For Pd (fcc), the Fermi velocity depends on the biaxial strain in the (001) plane. The search seeks a Fermi velocity of 2.925 ×10⁵ m/s, within 0.008 ×10⁵ m/s. The calculations use the unnamed code with r2SCAN. Runs can be made at -3, -2, -1 and 0 % only.

At −3 %, the first result is 3.089 ×10⁵ m/s.
A result that is too high at an extreme setting leaves settings on one side only. The search therefore continued with −2 %. This run gave 2.994 ×10⁵ m/s.
The last two runs define a straight line. It meets the target at about −1.3 %. The next run is at −1 %, the nearest setting. The result is 2.945 ×10⁵ m/s.
The value moved toward the target but did not reach it. So 0 % is tried next. It gives 2.923 ×10⁵ m/s.
This is close enough to the target. The search took four runs in all.